Finding a crystal with a target ionisation energy among films with (110) faces that contain sulfur

Among 8 films with (110) faces that contain sulfur, the goal is an ionisation energy of 5.77 eV, within 0.06 eV. Candidates are calculated individually with PBEsol using VASP. Before these calculations, the structures had been relaxed with a different method, PBE.

The band gap values below come from earlier calculations, one for each candidate.

| candidate | crystal structure | film | band gap (eV) |
|---|---|---|---|
| Si5Te2S8(110) | – | 10 Å, Te at the surface | 1.627 |
| MgSnPb4S6(110) | P2/m | 3.6 Å | 0.234 |
| Li3PSe2S2(110) | Fmm2 | 14.4 Å | 2.100 |
| Pb6SeS5(110) | P2/m | 11.1 Å | 0.805 |
| SiS2(110) | – | 10 Å, S at the surface | 2.420 |
| AgGaS2(110) | I-42d | 4.1 Å | 2.423 |
| AlCuS2(110) | I-42d | 5.7 Å | 1.109 |
| TiS2(110) | Pca2_1 | 12.7 Å | 0.520 |

Earlier results for films with (110) faces that contain sulfur suggest that a larger band gap usually goes with a higher ionisation energy, and we use that to guide the choice.

Starting with MgSnPb4S6(110), the calculated ionisation energy is 3.88 eV.

The value is below the target. A crystal with a larger band gap is needed, so I took Li3PSe2S2(110) (band gap of 2.100 eV), and it gives 5.97 eV.

This is too high. Going to a smaller band gap leads to Si5Te2S8(110), at 1.627 eV, which gives 5.81 eV.

So this is the one, and the search ends after three runs.